# The biaxial strain in the (001) plane at which LiPN2 (I-42d) reaches a chosen volume per atom

We look for the biaxial strain in the (001) plane that brings the volume per atom of LiPN2 (I-42d) to 9.191 Å³, allowing a deviation of 0.006 Å³. Each run uses PET-MAD-S 1.6 in UPET. Keep in mind that the crystal can be computed at -1.5, -1, -0.5 and 0 % only.

We start at 0 %. The result is 9.275 Å³. It is known that stretching a crystal usually gives it more volume. Since the value so far is too high, this points the search toward -0.5 %, and that setting gives 9.233 Å³. A linear estimate based on the last two runs gives about -1.00 %. Running at the nearest setting, -1 %, yields 9.190 Å³. That result is close enough to 9.191 Å³, and the search stops after three runs.